Here's the question. At what pressure does the change in volume per atom of LaCu2 (P6/mmm) reach -2.79 %, within 0.40 %? We answer it with PBEsol calculations in Quantum ESPRESSO. We can't pick any setting we like. We can run at 2.5, 5, 7.5 and 10 GPa, and only there.

The first run is at 7.5 GPa, and it gives -8.04 %. We're below the target. Which way to move? One run can't say. So we try 2.5 GPa, and get -3.06 %. This one is within the tolerance. So we are finished. It took two runs.